We look for the share of In replaced by Al at which In2SbAs (P-4m2) has a lattice parameter c of 6.0647 Å, within 0.0200 Å. The runs use PET-OMAD-S+D3(BJ) in UPET 0.3.1. Only the following settings are available for calculation: 0, 25, 50, 75 and 100 %.

Starting at 75 % gives 5.9505 Å. This is too low. One run does not show which way to go, so a second run is made at 100 %. It gives 5.8663 Å. A straight line through the last two runs reaches the target at about 41 %. The nearest available setting is 50 %, which gives 6.0660 Å. The deviation from the target 6.0647 Å is within the tolerance. The search ends here.